### Finding the biaxial strain in its plane that gives Nb2VMo3S12 (single layer) a target film height

We want the film height of Nb2VMo3S12 (single layer) to come to 3.18 Å, give or take 0.01 Å, and we look for the biaxial strain in its plane that does this. Each run is a GFN1-xTB calculation in tblite. Keep in mind that runs are possible only at -3, -1.5, 0, +1.5 and +3 %.

We begin with 0 %, which gives 3.27 Å. That is too high, and from a single run we cannot tell which way to go. A second run at -1.5 % gives 3.31 Å. A linear estimate from the last two runs puts the target near +3.4 %. We run at +3 %, the closest available setting, and get 3.18 Å. Since this lies within the tolerance, we stop here.

The table below lists every run described above, in the order in which it was made.

```
strain (%)  height (Å)
0                 3.27
-1.5              3.31
3                 3.18
```